The search covers 11 films that contain oxygen, looking for one with an ionisation energy of 6.59 eV, within 0.10 eV. Each candidate is calculated separately with r2SCAN in VASP 6.6.1. Earlier calculations supply one number per candidate, the mean nearest-neighbour distance:

| candidate | crystal structure | film | mean nearest-neighbour distance (Å) |
|---|---|---|---|
| MgTiO3(001) | C2/m | 12.7 Å | 1.903 |
| NbAlO4(010) | P2_12_12 | 9.9 Å | 1.859 |
| LaZnSbO(100) | P4/nmm | 4.2 Å | 2.419 |
| SiO2(110) | C222_1 | 4.4 Å | 1.623 |
| HfSnO4(001) | P2_1/c | 5.3 Å | 1.969 |
| NaSbO2(001) | C2/c | 4.4 Å | 2.019 |
| Cu2SiO4(101) | I-42m | 3.9 Å | 1.688 |
| Cu2O(111) | Pn-3m | 4.9 Å | 1.831 |
| MgSb2O6(100) | P4_2/mnm | 9.5 Å | 1.959 |
| Hf2N2O(100) | C2/m | 11.1 Å | 2.073 |
| ScNbO4(001) | P2/c | 5.1 Å | 1.895 |

Earlier results for films that contain oxygen show that those with a larger mean nearest-neighbour distance mostly have a lower ionisation energy. This guides the choice of the next candidate.

The first candidate is Hf2N2O(100), with an ionisation energy of 4.90 eV. The value falls short, which calls for a smaller mean nearest-neighbour distance. Next comes Cu2O(111), with 1.831 Å, and it yields 5.27 eV. The result is too low. Aiming higher, we pick a candidate with a smaller mean nearest-neighbour distance, namely SiO2(110) with 1.623 Å, and obtain 8.77 eV. A straight line through the last two results puts the target at a mean nearest-neighbour distance of about 1.753 Å. Of the crystals left, Cu2SiO4(101) comes nearest, at 1.688 Å, and gives 6.98 eV. Cu2SiO4(101) gave the closest result, 6.98 eV, but it does not settle the question. The runs so far and the rule guiding the search suggest that the crystal in question would have a mean nearest-neighbour distance from 1.688 Å to 1.831 Å. No untried candidate falls within those bounds, so the search ends here without a hit.